We look for the biaxial strain in the (100) plane that brings the band gap of LaVO4 (I4_1/amd) to 3.204 eV, allowing a deviation of 0.008 eV. The runs are PBE+U calculations carried out in SIESTA. The calculations use crystal structures that had already been relaxed with another method, PBE. Calculations are available only at -1, 0, +1 and +2 %, so the answer has to be chosen from among these settings.

Starting at 0 %, the result is 3.191 eV.
That lies below the target. To learn which way to move, we add a run at +1 %, which gives 3.159 eV.
Since the last step made things worse, we move to −1 % on the opposite side instead. The result is 3.229 eV.
Since no further setting lies between −1 % and 0 %, and neither of their results is within the tolerance of the target, no setting satisfies the condition. The closest is 0 %, which gives 3.191 eV. Linear interpolation between the two results suggests that 3.204 eV would be met at about −0.3 %.